Target band gap of CdS (P6_3mc): scan over biaxial strain in the (10-10) plane

We searched for the biaxial strain in the (10-10) plane that brought the band gap of CdS (P6_3mc) to 1.08 eV, within 0.01 eV, using PBEsol calculations in SIESTA 5.4.2. Calculations were possible only at 0, +0.5, +1 and +1.5 %, so the search was restricted to these settings.

A first run was made at 0 %. It gave 1.21 eV.
The first result, obtained at the end of the available range, was too high. Only one direction was left to search, and +0.5 % was tried next. It gave 1.16 eV.
From the last two runs, a linear estimate placed the target near +1.30 %. We used the closest available setting, +1.5 %, and obtained 1.08 eV.
That result was close enough to 1.08 eV, so the search stopped after three runs.